## Screening crystals that contain tungsten by formation energy

The task: find one of 9 crystals that contain tungsten whose formation energy is 0.346 eV/atom, within 0.040 eV/atom. We calculate candidates one by one with PBEsol in SIESTA 5.4.2.

The table below shows the volume per atom for each candidate, taken from earlier calculations.

| candidate | structure | volume per atom (Å³) |
|---|---|---|
| TiWN2 | P-6m2 | 9.804 |
| CdWN2 | P6_3/mmc | 11.384 |
| WN | NiAs type | 10.007 |
| ZrV2W3 | Cmmm | 15.590 |
| TaRe2WP4 | Amm2 | 14.381 |
| AgW3 | R-3m | 15.862 |
| TaWC | P3m1 | 12.959 |
| HfWC2 | R-3m | 11.119 |
| CsW2P2 | I4/mmm | 22.306 |

We draw on earlier results for crystals that contain tungsten. In these, a larger volume per atom mostly means a higher formation energy. That steers the choice. The first candidate is WN. Its formation energy comes out as -0.605 eV/atom. The value falls short. We choose AgW3, whose volume per atom of 15.862 Å³ is larger. The calculation yields 0.456 eV/atom. The last two results give a linear estimate: a volume per atom of about 15.255 Å³. We take ZrV2W3, at 15.590 Å³, as the nearest remaining candidate. It gives 0.036 eV/atom. The search ends here without a match. The results so far and the search rule place the wanted volume per atom between 15.590 Å³ and 15.862 Å³. No untried candidate falls in that range. The closest result is that of AgW3, with 0.456 eV/atom.